# Finding the share of Se replaced by S for a set mean nearest-neighbour distance in ZrSe2 (CdI2 type)

At which share of Se replaced by S does the mean nearest-neighbour distance of ZrSe2 (CdI2 type) come to 2.56 Å, within 0.01 Å? Calculations with r2SCAN+D3(BJ) in VASP answer this. Only the settings 0, 25, 50, 75 and 100 % are available for this search.

The initial setting is 50 %, and the result is 2.61 Å. This is above the target. One run does not show which way to move, so a second run follows at 100 %. It gives 2.56 Å. The value falls within the tolerance of the target, which ends the search.